Among 12 crystals of space group Cm, the search looks for a transverse speed of sound of 2.67 km/s, allowing 0.07 km/s. Each candidate is calculated separately with SevenNet-l3i5 in SevenNet 0.13.0.

Earlier calculations give the volume per atom of each candidate:

| candidate | volume per atom (Å³) |
|---|---|
| TaNbP2 | 16.04 |
| Cu2SnS3 | 20.65 |
| La2ScAlO6 | 15.51 |
| AgSi2P3 | 19.35 |
| Al2In3As3P2 | 25.91 |
| Mg3Cd2Te3Se2 | 32.31 |
| Mg2Cd2SeS3 | 25.63 |
| MgZnO2 | 12.33 |
| Mg4Zn3O7 | 9.88 |
| AlGa2Cd3Bi3Te3 | 34.99 |
| Al4In4Sb3AsP4 | 27.30 |
| Mg2TiSn3O10 | 13.07 |

The search is guided by earlier results for crystals of space group Cm, in which a larger volume per atom mostly came with a lower transverse speed of sound.

1. First, Mg2Cd2SeS3 is calculated. Result: 2.13 km/s.
2. Below target, so the next candidate is Cu2SnS3, with a smaller volume per atom of 20.65 Å³. It gives 1.93 km/s.
3. Cu2SnS3 moved the value away from the target. The volume per atom is therefore not the only factor, and the search continues. Since the value is below the target, the search moves to a smaller volume per atom. MgZnO2, at 12.33 Å³, yields 3.19 km/s.
4. A straight line through the two latest results gives a volume per atom of about 15.76 Å³. La2ScAlO6 comes nearest with 15.51 Å³, and its result is 3.10 km/s.
5. Above target, so the next candidate is AgSi2P3, with a larger volume per atom of 19.35 Å³. It gives 2.64 km/s.

This matches 2.67 km/s within the tolerance. The search ends here.